## Searching among crystals of three elements for a crystal with a target minimum direct gap

Which of 11 crystals of three elements has a minimum direct gap of 1.7 eV, within 0.2 eV? The minimum direct gap is calculated for one candidate at a time with LAK in VASP. The structures used here had been relaxed beforehand with a different method, PBEsol. The mean atomic mass of each candidate is already known and is listed below.

```
candidate         structure  mean atomic mass (u)
Ba3Zr2S7             I4/mmm                  68.2
ZrHf3O8               P-42m                  62.9
CaCd2Sb2              P-3m1                 101.7
CsPbF3     cubic perovskite                  79.4
Mg3ZnO4              P4/mmm                  25.3
Sc2GaN3               P-3m1                  33.6
Mg2Hg3Te5              Imm2                 128.8
Sc3InN4              P4/mmm                  38.2
CuBiO2               P2_1/m                  76.1
YInN2                  Cmmm                  57.9
ScAlO3                  R32                  24.0
```

In earlier results for crystals of three elements, those with a higher mean atomic mass mostly had a smaller minimum direct gap. This trend is used to decide which candidate to try next. The first run is for Sc2GaN3 and gives 2.6 eV. The value is too high. We move to a higher mean atomic mass and take YInN2 (57.9 u), which gives 1.8 eV. This meets the target: YInN2 gives 1.8 eV. In all, two runs were needed.